The aim was a density of 6.41 g/cm³ for AlInO3 (R3c), with a tolerance of 0.01 g/cm³, reached by varying the strain along [11-20] under uniaxial stress. All runs were done in GPAW at the LDA level. Runs were available for -4.5, -3, -1.5 and 0 %, and only for these.

The first run, at 0 %, gave 6.34 g/cm³. It is known that stretching a crystal usually lowers its density. With the value too low, -1.5 % was chosen next and gave 6.38 g/cm³.

A straight line through the last two runs reached the target at about -2.6 %. The nearest available setting was -3 %, which gave 6.41 g/cm³. The search ended here, since the result was within the tolerance.